The question is which biaxial strain in the (001) plane gives GaCuSe2 (I-42d) an in-plane stress of 1.17 GPa, to within 0.10 GPa, and it is answered by PET-OMAD-S calculations in UPET. Here the available settings are -1.6, -0.8, +0.8 and +1.6 %, and results exist for no others.

At −1.6 %, the first run gives a value of −1.21 GPa.

The result up to now is too low. It is known that more stretching needs more tensile stress, so the setting should be changed in that sense, and we therefore try +0.8 %, obtaining 0.59 GPa.

A linear estimate based on the last two runs gives about +1.57 %. The nearest possible setting, +1.6 %, yields 1.19 GPa.

That is close enough to the target, and the search is complete after three runs.